# Screening crystals that contain barium for a set value of formation energy

This search runs through 11 crystals that contain barium to find a formation energy of -1.9040 eV/atom, allowing 0.1000 eV/atom. Calculations with HSE06 in the unnamed code are done for one crystal at a time. The mean atomic mass of each candidate is already known and is listed below.

```
candidate	mean atomic mass (u)
Ba2SrCaCu4Bi4 (C2/m)	124
BaZn2Ni (R3m)	82
BaMgF4 (Cmc2_1)	40
BaMnF6 (Fm-3m)	38
Ba2ZnWO6 (Fm-3m)	62
BaSrCuO3 (Pmmn)	56
BaGa3Pt (I4mm)	108
Ba2TaAsO6 (Fm-3m)	63
Ba3ZrTi2O9 (P-3m1)	50
Ba2ZrSnO6 (Fm-3m)	58
Ba2HfSe4 (I4/mmm)	110
```

Among crystals that contain barium, a higher mean atomic mass has mostly gone with a higher formation energy in earlier results. The choice of candidates follows this.

Starting with BaZn2Ni, the result is -0.1812 eV/atom. Since the value is too high, the search moves to a lower mean atomic mass. BaMnF6, with 38 u, gives -3.1190 eV/atom. A straight line through the two most recent points reaches the target at a mean atomic mass of roughly 56 u. The nearest candidate left is BaSrCuO3, at 56 u, and its result is -1.9983 eV/atom. The target is reached with BaSrCuO3, at -1.9983 eV/atom, after three runs.